### Search over biaxial strain in the (010) plane for the density of Ni3Ag2Sn2 (Cm)

Sought: the biaxial strain in the (010) plane that gives Ni3Ag2Sn2 (Cm) a density of 9.02 g/cm³ ± 0.02 g/cm³. Method: MACE-MPA-0. Program: MACE. Calculations are available only at -4.5, -3, -1.5 and 0 %.

Run 1: 0 %, result 8.68 g/cm³. It is known that stretching a crystal usually lowers its density. As the value so far is too low, the search continued with -1.5 %. The result was 8.78 g/cm³. A straight line through the last two runs reaches the target at about -5.1 %. The nearest available setting is -4.5 %, which gives 9.01 g/cm³. The deviation from the target 9.02 g/cm³ is within the tolerance, so the search stops here.

Complete list of runs, in order of execution:

| strain (%) | density (g/cm³) |
|---|---|
| 0 | 8.68 |
| -1.5 | 8.78 |
| -4.5 | 9.01 |